Using VASP with PBEsol, I looked for the strain along [0001] under uniaxial stress at which the density of states near the Fermi level of CoPtO2 (R-3m) came to 0.23 states/eV per atom, allowing a deviation of 0.01 states/eV per atom. I was limited to runs at -1.5, 0, +1.5 and +3 %, so no intermediate settings were tried.

The starting point was 0 %, and the run there gave 0.20 states/eV per atom.

Too low, and one point was not enough to know the direction. A second run at -1.5 % gave 0.15 states/eV per atom.

A linear estimate from the previous two points gave about +0.9 %. I ran the nearest available setting, +1.5 %, which gave 0.25 states/eV per atom.

No setting hit the target. The results for 0 % and +1.5 %, which are neighbours among the available settings, bracketed 0.23 states/eV per atom, but neither was within the tolerance. The closest was +1.5 % at 0.25 states/eV per atom, and a straight line between the two results reaches the target at about +0.9 %.